Finding the pressure that gives Al2Ga6TeSe7 (P3m1) a prescribed volume per atom

The question to be answered is at which pressure the volume per atom of Al2Ga6TeSe7 (P3m1) reaches 22.9 Å³, within 0.2 Å³. It is answered by calculations with r2SCAN+D3(BJ) in GPAW. Only a limited set of settings is available for the calculations, namely 0, 2, 4 and 8 GPa.

First, the calculation is carried out at 0 GPa. The result is 25.3 Å³.

It is known that pressure lowers the volume per atom. With the current value too high, the setting is therefore moved to 4 GPa, and 23.0 Å³ is obtained.

Since this lies within the tolerance, no further run is needed.